## Finding the share of Ge replaced by Bi that gives SiGe (Cm) a chosen distance to the site's neighbours

For SiGe (Cm) we are looking for the share of Ge replaced by Bi that gives a distance to the site's neighbours of 2.672 Å, with a tolerance of 0.002 Å. The calculations use PET-MAD-S 1.6 in UPET. The settings we can run are 0, 4, 6.67 and 10 %, and those are the only ones available to us.

Starting at 6.67 %, we get 2.667 Å.
The value is below the target, and one point doesn't show us the direction. A second run at 10 % gives 2.673 Å.
That is within the tolerance, and the search stops after two runs.